Screening of crystals of three elements for minimum direct gap

Which of 11 crystals of three elements has a minimum direct gap of 4.38 eV, within 0.20 eV? To answer this, the minimum direct gap is calculated for one candidate at a time with vdW-DF in SIESTA. Before these calculations, all structures had been relaxed using PBEsol. The mean atomic mass is already known for every candidate and is listed below.

| candidate | structure | mean atomic mass (u) |
|---|---|---|
| Mg3CdF8 | Cmmm | 28.1 |
| SiGeO4 | P2_1 | 27.5 |
| InAlN2 | P3m1 | 42.5 |
| ScInN2 | Pna2_1 | 46.9 |
| CoAgO2 | P6_3/mmc | 49.7 |
| Rb2PdCl6 | Fm-3m | 54.5 |
| Si3GeSn2 | I-4m2 | 65.7 |
| ZrTiO4 | P-4m2 | 33.8 |
| ZrTiS4 | P-4m2 | 44.6 |
| ZrTiSe4 | P-4m2 | 75.8 |
| ZnGeO3 | R-3 | 37.2 |

Earlier results for crystals of three elements show that those with a higher mean atomic mass mostly have a smaller minimum direct gap, and this guides the choice.

Calculation begins with Si3GeSn2, which gives 0.42 eV. The value is below the target. Moving to a lower mean atomic mass, the search turns to ZnGeO3 (37.2 u), which gives 2.83 eV. A lower mean atomic mass is needed after this low result, and SiGeO4, at 27.5 u, is calculated next, giving 4.33 eV. Since its value falls within the tolerance, this crystal is the one sought.